Target electron affinity of ZnTe (wurtzite) and the corresponding thickness of a film with (10-10) faces

For ZnTe (wurtzite), the thickness of a film with (10-10) faces that brings the electron affinity to 3.427 eV within 0.020 eV was sought through calculations with PBEsol in VASP 6.6.1. Results can be obtained at 3.7, 7.4, 11.1 and 14.8 Å, and at no other settings.

The search was begun at 11.1 Å, where 3.466 eV was obtained. The result exceeds the target. Since one run cannot indicate the direction, a further run was made at 3.7 Å, which yielded 3.148 eV. As the target is bracketed by 3.7 Å and 11.1 Å, the next calculation was carried out at 7.4 Å, which gave 3.421 eV. With this, the target was reached to within the tolerance after three runs in total.